For SiGe3 (C2/m), we seek the strain along [001] under uniaxial stress at which the band gap equals 0.52 eV within 0.02 eV, using r2SCAN calculations in the unnamed code. For reference, the available settings are 0, +1, +2 and +3 %, and no others.

Starting at 0 %, the calculation gives 0.60 eV.

A value above the target at the outermost setting leaves settings on one side only. The next, +1 %, yields 0.53 eV.

The result meets the target within the tolerance, which ends the search after two runs.